## Share of P replaced by As as a handle on the mean nearest-neighbour distance of Al3Ga2InP6 (Cm)

In this exercise, the share of P replaced by As is varied until the mean nearest-neighbour distance of Al3Ga2InP6 (Cm) lies within 0.01 Å of 2.46 Å. The mean nearest-neighbour distance is calculated with PBEsol in the unnamed plane-wave code. The settings that can be run are 0, 33.3, 66.7, 83.3 and 100 %, and nothing in between.

The search begins at 33.3 %, which gives 2.39 Å. The value is too low. One run alone does not tell the direction, so we try 66.7 % next and get 2.41 Å. Since the last step did not go far enough, we continue to 83.3 % and get 2.43 Å. Further along the same way, at 100 %, the result is 2.46 Å. With this, the result is within the tolerance and we stop after four runs.

In the table that follows, the runs described above are given in the same order as they were run.

```
share replaced (%),mean nearest-neighbour distance (Å)
33.3,2.39
66.7,2.41
83.3,2.43
100,2.46
```